## Finding the pressure at which ZnS (R3m) attains a chosen density

I sought the pressure at which the density of ZnS (R3m) reaches 4.36 g/cm³ within 0.02 g/cm³, using PBEsol calculations in the unnamed plane-wave code. Calculations can be carried out only at the following settings: 0, 3, 6 and 9 GPa.

The first run, at 0 GPa, gave 4.21 g/cm³.

Given that pressure raises the density, and that the value so far was too low, the appropriate next setting was 3 GPa. At this setting I found 4.36 g/cm³. This lies within the tolerance around the target of 4.36 g/cm³, so I ended the search after two runs.